This entry records the search for the volume per atom at which the pressure of CdTe (rock salt) reaches 1.3 GPa, within 0.2 GPa. Each run is an RPBE+D4 calculation performed in the unnamed code. Calculations are available only at the following settings: 25.979, 26.521, 26.972, 27.063 and 28.145 Å³.

The first run, at 27.063 Å³, gives 0.0 GPa.

So far the result is too low. It is known that a smaller volume means a higher pressure. The search therefore moves to 26.972 Å³, which yields 0.2 GPa.

A straight line through the last two runs reaches the target at about 26.472 Å³. The nearest available setting is 26.521 Å³, which gives 1.2 GPa.

The search concludes after three runs: at 26.521 Å³ the 1.3 GPa target is met, with 1.2 GPa.